Using rev-vdW-DF2 in VASP 6.6.1, we calculate the volume per atom of 14 crystals that contain sulfur one by one until one reaches 23.211 Å³ within 0.300 Å³.

Each candidate's mean atomic mass is known beforehand:

```
candidate          mean atomic mass (u)
Ge2SO (P-4m2)                        48
ZrMoTe3S (P3m1)                     100
ZrVSnS6 (P3m1)                       50
TiSnSe2S2 (Cm)                       65
NaGaSeS (R3m)                        51
W3MoTe4S4 (P3m1)                    107
NbReMo2S8 (P3m1)                     61
Pt2Sn2Se7S (P3m1)                   101
MnSb2S4 (C2/m)                       61
VSeS (R-3m)                          54
TiMo2S6 (C2/m)                       48
WTeS (P-3m1)                        114
SiSbS3 (R-3)                         49
PbS (P6_3/mmc)                      120
```

Earlier results show that for crystals that contain sulfur the mean atomic mass and the volume per atom mostly rise together: a higher mean atomic mass, a larger volume per atom. The choice follows this rule.

The first candidate is TiMo2S6, with a volume per atom of 18.074 Å³. The result is below the target, so the next candidate has a higher mean atomic mass. ZrMoTe3S, at 100 u, gives 25.736 Å³. Above target. The next candidate, TiSnSe2S2, has a lower mean atomic mass of 65 u and gives 23.040 Å³. This is the crystal that was looked for, and the search ends.